Here we search for an effective hole mass of 0.18 mₑ, within 0.01 mₑ, among 11 crystals that contain arsenic. Candidates are calculated one at a time with PBE in PySCF.

The following table shows the band gap for all candidates, known from earlier calculations.

| candidate | structure | band gap (eV) |
|---|---|---|
| Al3Sb2As | Imm2 | 1.1 |
| Al3AsP2 | P3m1 | 1.4 |
| Al3AsP2 | Imm2 | 1.6 |
| AlIn2AsP2 | P3m1 | 0.4 |
| Al3AsP2 | Pmm2 | 1.4 |
| Al2AsP | R3m | 1.5 |
| Al4SbAsP2 | Pm | 0.7 |
| PbSbAsO6 | P312 | 1.8 |
| AlGaInAsP2 | Pmm2 | 1.0 |
| Al4AsP3 | Amm2 | 1.4 |
| Al3In3SbAs3P2 | P31m | 0.6 |

Among crystals that contain arsenic, earlier results show the effective hole mass mostly rising with the band gap: a larger band gap usually means a larger effective hole mass. This guides the search.

Our first run is for Al2AsP, which gives 0.28 mₑ.

Too high. Next is AlGaInAsP2, whose band gap is smaller, at 1.0 eV. Its result is 0.19 mₑ.

We are within the tolerance now, so the search stops here with this crystal after two runs.